## Screening crystals of space group P-4m2 for maximum zone-centre phonon frequency without LO shift

Among 12 crystals of space group P-4m2, one with a maximum zone-centre phonon frequency without LO shift of 379.7 cm⁻¹, to within 9.0 cm⁻¹, is sought. Each candidate is calculated in turn with PBE in VASP 6.6.1. For each candidate, the bulk modulus is known from earlier calculations:

| candidate | bulk modulus (GPa) |
|---|---|
| Cu2SeO | 92 |
| Hg2SeS | 46 |
| Hg2TeSe | 38 |
| Cd2SeS | 49 |
| Zn2SeS | 64 |
| Al2BiAs | 50 |
| Si3C | 122 |
| SiGe2Sn | 57 |
| SiGe3 | 67 |
| Si3Sn | 70 |
| CdHgTeS | 42 |
| GaAlSb2 | 47 |

The choice among crystals of space group P-4m2 is guided by earlier results. Within crystals of space group P-4m2, a higher bulk modulus mostly comes with a higher maximum zone-centre phonon frequency without LO shift.

For Hg2SeS, the first candidate, the maximum zone-centre phonon frequency without LO shift comes out as 209.1 cm⁻¹. With the value too low, the next candidate is Si3Sn, with a higher bulk modulus (70 GPa). It yields 441.8 cm⁻¹. Linear estimation places the target at a bulk modulus near 64 GPa. Among the candidates left, Zn2SeS lies nearest, at 64 GPa, and its result is 270.8 cm⁻¹. A linear estimate from the last two results gives a bulk modulus of about 68 GPa. Of the remaining candidates, SiGe3 (67 GPa) is closest. It yields 378.8 cm⁻¹. This crystal meets the target of 379.7 cm⁻¹, so the search stops here.